This search varies the biaxial strain in the (100) plane for ScNbS4 (P2/m). The target is a volume per atom of 21.163 Å³, give or take 0.050 Å³. The calculations use rev-vdW-DF2 in CP2K. Calculations can be done for 0, +0.75, +1.5 and +2.25 % and for no other setting.

The search begins with a run at 0 %, which gives 20.569 Å³. The current value is too low. The next setting follows from physics, because stretching a crystal usually gives it more volume. We choose +1.5 %. It yields 21.024 Å³. By a linear estimate, the target lies at about +1.96 %. The next run is at +2.25 %, the nearest available setting. It yields 21.253 Å³. Neither +1.5 % nor +2.25 % gives a result within the tolerance. Their results lie on either side of 21.163 Å³. Of the two, +2.25 % comes closer, with 21.253 Å³. A straight line through both results meets the target at about +1.96 %.

The following table collects every run, in order of execution.

```
strain (%),volume per atom (Å³)
0,20.569
1.5,21.024
2.25,21.253
```